The task was to set the pressure so that AgBiNCl (R3m) had a mean nearest-neighbour distance of 2.5115 Å, within 0.0009 Å. Calculations with rev-vdW-DF2 in VASP 6.6.1 answered it. Runs were possible only at 0, 0.5, 1, 1.5 and 2 GPa.

At 0 GPa, the first run gave 2.5171 Å. So far the result was too high. It is known that pressure usually brings the atoms closer together. That pointed to 0.5 GPa as the next setting. The run gave 2.5121 Å. This was within the tolerance. The search stopped.